The question addressed was at what shear strain between [001] and [110] the minimum direct gap of ScInN2 (P4/mmm) would be 0.895 eV, with a tolerance of 0.009 eV. It was answered by a series of PBEsol calculations in FLEUR MaX-R8.1. No settings other than 0, +1.2, +2.4 and +3.6 % could be used for the runs.

The search began at 0 %, where the result was 0.936 eV.

Because the opening run sat at an extreme of the range and its result exceeded the target, the search continued from the one side left open. Setting +2.4 % was tried next and yielded 0.869 eV.

A straight line through the last two results reached the target at about +1.5 %. The nearest available setting was +1.2 %, which gave 0.915 eV.

Although the settings +1.2 % and +2.4 % were neighbours whose results enclosed the target of 0.895 eV, neither result fell within the tolerance. The nearest value, 0.915 eV, came from +1.2 %. A linear estimate between the two put the target at about +1.7 %.